## Finding the biaxial strain in the (001) plane that gives TaNb3As2P2 (C2) a set volume per atom

We calculate the volume per atom of TaNb3As2P2 (C2) with PBEsol in VASP at several values of the biaxial strain in the (001) plane until it equals 16.73 Å³ within 0.06 Å³. Runs can be made at 0, +1.5, +3 and +4.5 % only.

Start at 0 %, which gives 16.32 Å³. Stretching a crystal usually gives it more volume. With the value too low, the search moves to +1.5 %, which gives 16.71 Å³. The target of 16.73 Å³ is met within the tolerance, and the search stops here.